For Ge7Pb (P3m1), runs with GFN1-xTB in tblite search for the pressure that brings the density to 5.676 g/cm³, within 0.020 g/cm³. Runs are possible only at 0, 1, 2, 3 and 4 GPa.

The search begins at 1 GPa, with a result of 5.761 g/cm³. So far the result is too high. Because pressure raises the density, the search turns to 0 GPa. The run there gives 5.672 g/cm³. This falls within the tolerance, so the search for 5.676 g/cm³ ends with two runs. Between the runs, an interpolation places exactly 5.676 g/cm³ at about 0.04 GPa.